Which of 14 crystals of space group P2_1/c has a formation energy of -2.606 eV/atom, within 0.100 eV/atom? Candidates were calculated one after another with PBEsol in VASP 6.6.1.

Earlier calculations provide the volume per atom for every candidate, as given below.

| candidate | volume per atom (Å³) |
|---|---|
| YScTi2O6 | 11.51 |
| HfMoO4 | 11.82 |
| Ca2TaBiO6 | 13.76 |
| Ge2O3 | 11.02 |
| Na2PdF4 | 13.85 |
| MgSc2ZrO6 | 10.97 |
| NiPtAs4 | 16.73 |
| LuPO4 | 10.91 |
| YScAl2O6 | 11.31 |
| TaAsO | 15.22 |
| BaBiO3 | 16.39 |
| K2TiCl6 | 25.90 |
| TaSeN | 14.35 |
| PdPtTe4 | 23.78 |

The choice of the next candidate was based on earlier results for crystals of space group P2_1/c, in which a larger volume per atom mostly accompanies a higher formation energy. With Na2PdF4 as the first candidate, the formation energy is -2.105 eV/atom. With the value above the target, we turned to HfMoO4, whose volume per atom is smaller at 11.82 Å³, giving -2.701 eV/atom. Accordingly, this is the crystal being sought, found after two runs.